The target is a density of 7.2 g/cm³ for LaSnO (P4/nmm), with a tolerance of 0.1 g/cm³. We vary the share of Sn replaced by Pb and compute each setting with PBEsol in the unnamed plane-wave code. The setup permits runs at 0, 25, 50, 75 and 100 %. No intermediate or further settings enter the calculation.

The first run, at 50 %, gives 7.6 g/cm³.
This is too high, and one run does not show which way to go, so we make a second run at 25 %. It gives 7.2 g/cm³.
The value falls within the tolerance. We stop the search.